Calculations with VASP at the PBE+D3(BJ) level are used to find the biaxial strain in the (100) plane at which ZrHf3Se2S6 (Cm) has a volume per atom of 23.11 Å³ ± 0.09 Å³. The data set contains runs at -2.4, -1.2, 0, +1.2 and +2.4 % and at no other settings.

At 0 %, the first calculation yields 22.32 Å³. +1.2 % is chosen next. The value so far is too low, and stretching a crystal usually gives it more volume. The run with +1.2 % gives 22.73 Å³. A linear estimate based on the last two runs gives +2.3 %. The closest available setting is +2.4 %. It yields 23.16 Å³. That lies within the tolerance, so no further runs are made.

The following table lists every run described above, in order of execution.

```
strain (%)  volume per atom (Å³)
0                          22.32
1.2                        22.73
2.4                        23.16
```